**MgZnO2 (R3m): finding the right biaxial strain in the (0001) plane for a target minimum optical phonon frequency**

Looking for the biaxial strain in the (0001) plane that puts the minimum optical phonon frequency of MgZnO2 (R3m) at 115.46 cm⁻¹ to within 0.70 cm⁻¹, using r2SCAN+D3(BJ)-ATM calculations in the unnamed code. The available settings are limited to -1.2, 0, +1.2 and +2.4 %, and the answer must be sought among these.

The first run, at 0 %, gives 120.04 cm⁻¹. That is too high, and one run doesn't show which way to go, so we tried +2.4 % next. It gives 128.10 cm⁻¹. Going by a linear estimate, about -1.4 %. The nearest setting is -1.2 %, giving 115.05 cm⁻¹. That is within the tolerance, so the search stops here after three runs.